# Finding the strain along [100] under uniaxial stress that gives HfSi (Pnma) a target volume per atom

We want the volume per atom of HfSi (Pnma) to come to 16.956 Å³, give or take 0.010 Å³, and we look for the strain along [100] under uniaxial stress that does this. Each run is an r2SCAN calculation in VASP. Only -2, -1, 0, +1 and +2 % can be chosen as settings for a run.

We start at 0 % and obtain 16.884 Å³.

The current value is too low, and since stretching a crystal usually gives it more volume, we choose +1 % for the next run. It yields 16.957 Å³.

This matches the target of 16.956 Å³ within the tolerance, so the search stops after two runs.